The question here is which of 13 crystals of two elements has a maximum lasting d-shell moment of 1.27 μB, within 0.08 μB. We calculate the maximum lasting d-shell moment for one candidate at a time, using PBEsol+DMFT in w2dynamics. Structural relaxation was done beforehand with r2SCAN. DMFT describes the paramagnet at 600 K.

For each candidate, the maximum instantaneous d-shell moment from earlier calculations is listed here.

| candidate | max. instantaneous moment of a d shell (μB) |
|---|---|
| Rh2Ru (Immm) | 1.63 |
| Al5Mo (R-3c) | 1.73 |
| IrRu3 (P6_3/mmc) | 1.58 |
| MoP2 (Pa-3) | 2.55 |
| NbAl3 (Cu3Au type) | 1.71 |
| MnCo (CsCl type) | 3.47 |
| Mo2C (P-31m) | 1.75 |
| PtRh3 (Cu3Au type) | 1.32 |
| MoN2 (P-6m2) | 1.66 |
| TaNi3 (P6_3/mmc) | 1.04 |
| V3Sn (Pm-3n) | 1.96 |
| NiN (zinc blende) | 1.28 |
| NbS (P6_3/mmc) | 1.77 |

In crystals of two elements, as earlier results show, the maximum lasting d-shell moment is mostly larger when the maximum instantaneous d-shell moment is larger. This served as our guide in the search.

First we calculate TaNi3 and obtain 0.04 μB. To bring the value up, we take NbS, which has a larger maximum instantaneous d-shell moment (1.77 μB). This gives 0.21 μB. The result is below the target. We therefore pick MoP2, whose maximum instantaneous d-shell moment is larger at 2.55 μB, and obtain 2.01 μB. A straight-line estimate through the latest two results gives a maximum instantaneous d-shell moment of about 2.23 μB. Of the candidates not yet calculated, V3Sn lies nearest, at 1.96 μB, and yields 0.40 μB. It is worth recording how this search ended. The runs completed so far, read alongside the search rule, indicate that the crystal we are looking for should have a maximum instantaneous d-shell moment between 1.96 μB and 2.55 μB. None of the remaining candidates lies in that window, so the search closes without a result. Of the crystals computed, MoP2 came closest, with 2.01 μB.